There are 17 crystals of space group Cmmm that contain sulfur to choose from. We want one with a bulk modulus of 74 GPa, give or take 3 GPa. Each candidate is calculated in turn with PET-OMAD-S in UPET 0.3.1.

The mean nearest-neighbour distance of every candidate is already known from earlier calculations. Here they are.

```
candidate	mean nearest-neighbour distance (Å)
TaNbW2S8	2.37
Sn4TeSeS2	2.94
W2MoS8O	2.27
Ge3SnS4	2.68
NaBiS2	2.80
HfWS4	2.40
TiMoS4	2.36
Mg2SnPbS4	2.76
Ta2MoS8	2.32
Cd4TeSeS2	2.78
W2MoS3O6	2.01
W2MoS6O3	2.12
W2MoS9	2.32
Cd2SnPbS4	2.78
Mg2Cd2SeS3	2.67
Ta3WS8	2.39
Pb3SeS2	2.96
```

Earlier results give a useful hint, at least for crystals of space group Cmmm that contain sulfur. The mean nearest-neighbour distances and bulk moduli mostly move in opposite directions. So a candidate with a larger mean nearest-neighbour distance likely has a lower bulk modulus.

TaNbW2S8 comes first. It gives 129 GPa. That is too high. So the next crystal should have a larger mean nearest-neighbour distance. We pick Sn4TeSeS2, with 2.94 Å. It gives 51 GPa. That is too low. So the next crystal should have a smaller mean nearest-neighbour distance. We pick Ge3SnS4, with 2.68 Å. It gives 66 GPa. Too low. Mg2Cd2SeS3 has a smaller mean nearest-neighbour distance, namely 2.67 Å, so it comes next. It gives 74 GPa. That matches the target of 74 GPa. The search ends here, after four runs.